# Biaxial strain in the (111) plane and the band gap of K2SiF6 (Fm-3m)

Calculations with HSE06@PBE in GPAW 26.7.0 are used to locate the biaxial strain in the (111) plane at which the band gap of K2SiF6 (Fm-3m) equals 10.47 eV to within 0.01 eV. The structures had been relaxed with LDA before these calculations. Runs are available only at -1, -0.5, 0, +0.5 and +1 %.

The first run, at -1 %, gives 10.50 eV. The first result, obtained at the outermost setting, exceeds the target. All remaining settings therefore lie in one direction, and the next run, with 0 %, gives 10.44 eV.

From the last two runs, a straight line places the target at roughly -0.50 %, so the nearest available setting, -0.5 %, is run next and gives 10.47 eV. This meets the target: at -0.5 %, the value is 10.47 eV, after three runs.